# Which biaxial strain in its plane brings WMoS4 (single layer) to the set minimum direct gap

Target: a minimum direct gap of 1.643 eV for WMoS4 (single layer), within 0.008 eV, to be reached by adjusting the biaxial strain in its plane. Runs use PBE in CP2K 2026.2. The settings open to us are limited to -0.5, 0, +0.5 and +1 %.

At 0 % the result is 1.752 eV.

Too high. With one point the direction is unknown, so the next run is at +0.5 %, giving 1.700 eV.

By a straight line through the last two points, the target lies at about +1.05 %. The run at +1 %, the closest setting available, gives 1.648 eV.

The search ends with this run, as the result lies within the tolerance.

Table of these runs, chronological:

\begin{tabular}{lr}
\hline
strain (\%) & minimum direct gap (eV) \\
\hline
0 & 1.752 \\
0.5 & 1.700 \\
1 & 1.648 \\
\hline
\end{tabular}